I looked for the pressure at which LuYAl2O6 (I-42m) has a mean nearest-neighbour distance of 1.943 Å, within 0.002 Å. The runs used r2SCAN in the unnamed code. We can only run it at 0, 5, 10, 15 and 20 GPa.

At 0 GPa, the result was 1.955 Å.

So far the value is too high. Since pressure usually brings the atoms closer together, the next setting should be 5 GPa. It gives 1.943 Å.

This lies within the tolerance of the target. The search took two runs.